Target: a mean nearest-neighbour distance of 1.79 Å for B2PN (P3m1), to within 0.01 Å. Variable: share of P replaced by Sb. Calculations: PBE, the unnamed code. Calculations are available only at 0, 33.3, 66.7 and 100 %.

An initial calculation at 33.3 % gives 1.73 Å. The result lies below the target. To find out which way the value moves, a run at 0 % is made, giving 1.70 Å. The straight line through the previous two results meets the target at roughly 100 %, so the next run is at 100 %, the closest setting available. It gives 1.79 Å. This is within the tolerance of the target, and the search ends.

Runs are tabulated below in the sequence in which they were performed.

```
share replaced (%),mean nearest-neighbour distance (Å)
33.3,1.73
0,1.70
100,1.79
```